Among 8 crystals that contain yttrium, we look for one with an effective electron mass within 0.020 mₑ of 0.635 mₑ. Calculations with AM05 in VASP are run for one candidate at a time. The crystal structures were relaxed beforehand with r2SCAN. The table below lists the minimum direct gap of every candidate, taken from earlier calculations.

| candidate | minimum direct gap (eV) |
|---|---|
| YSc3In2N6 (Amm2) | 0.84 |
| La2YAl3O9 (P-3m1) | 3.44 |
| Y2MgP2Br2 (R3m) | 1.28 |
| YSc4GaN6 (Cm) | 0.36 |
| PaYO4 (I4_1/amd) | 3.09 |
| YTaO4 (P2_1/c) | 2.72 |
| Y2CdP2Br2 (R3m) | 0.48 |
| YSc4InN6 (Cm) | 0.50 |

The choice is guided by earlier results for crystals that contain yttrium, in which a larger minimum direct gap mostly comes with a larger effective electron mass.

The search starts with YSc3In2N6, which gives 0.379 mₑ.

The value falls short of the target, which points to a crystal with a larger minimum direct gap. YTaO4 has 2.72 eV, and its calculation gives 0.638 mₑ.

The search is therefore complete after two runs, and this crystal is the answer.